### Choosing the share of Pd replaced by Ag to tune the lattice parameter a of Co5Pd2 (R-3m)

We searched for the share of Pd replaced by Ag that brings the lattice parameter a of Co5Pd2 (R-3m) to 4.5731 Å within 0.0020 Å, using PBE in the unnamed code. The calculations are limited to 0, 25, 50, 75 and 100 %.

At 50 %, the starting value is 4.5499 Å. That is too low, and one run does not show which way to go, so a second run follows at 100 %. It gives 4.5734 Å. The result is within tolerance, which ends the search after two runs.